# Finding the share of Ba replaced by Sr that gives BaTiO3 (R3m) the lattice parameter c I want

Which share of Ba replaced by Sr brings the lattice parameter c of BaTiO3 (R3m) to 6.8618 Å, within 0.0100 Å, can be answered with PBE calculations in GPAW, and that is what was done here. Only 0, 33.3, 66.7 and 100 % are available as settings for the runs.

The search begins at 0 %, which gives 7.0812 Å. The first run used the setting at the very end of the range, and its result was too high, so the search continued with the settings on the only side left, beginning with 66.7 %. It gave 6.9263 Å.

A straight line through the last two runs reaches the target at about 94 %. The nearest available setting is 100 %, which gives 6.8579 Å. That falls within the tolerance, so no further runs are needed.